### Films with (001) faces that contain tellurium screened for a wanted ionisation energy

We searched 8 films with (001) faces that contain tellurium for one with an ionisation energy of 5.16 eV, within 0.03 eV. Each candidate was calculated in turn with PBE in Quantum ESPRESSO.

The candidates and their band gap, taken from earlier calculations, are given below.

| candidate | crystal structure | film | band gap (eV) |
|---|---|---|---|
| GeTe(001) | Pnma | 6.4 Å | 0.630 |
| K2SnTe3(001) | Cmce | 4.4 Å | 1.462 |
| PdTe2(001) | Pa-3 | 6.8 Å | 0.191 |
| TeO2(001) | P2_12_12_1 | 17.6 Å | 2.975 |
| SrTe2(001) | Pa-3 | 7.9 Å | 1.578 |
| PbTe(001) | rock salt | 13.1 Å | 1.129 |
| SnTe(001) | rock salt | 12.8 Å | 0.479 |
| RuTe2(001) | Pa-3 | 9.7 Å | 0.445 |

We guided the choice by a trend seen in earlier results for films with (001) faces that contain tellurium. Those with a larger band gap mostly show a higher ionisation energy.

We began with RuTe2(001), which gives 4.77 eV. To raise the result, we chose GeTe(001), whose band gap is larger (0.630 eV). This gives 4.79 eV. The result falls short of the target. PbTe(001), with its larger band gap of 1.129 eV, gives 4.66 eV. PbTe(001) does not follow the rule of thumb, since its result lies further from the target. The band gap is not the only factor. To raise the result, we chose SrTe2(001), whose band gap is larger (1.578 eV). This gives 5.14 eV. Its value matches 5.16 eV within the tolerance, so this crystal is the one we looked for.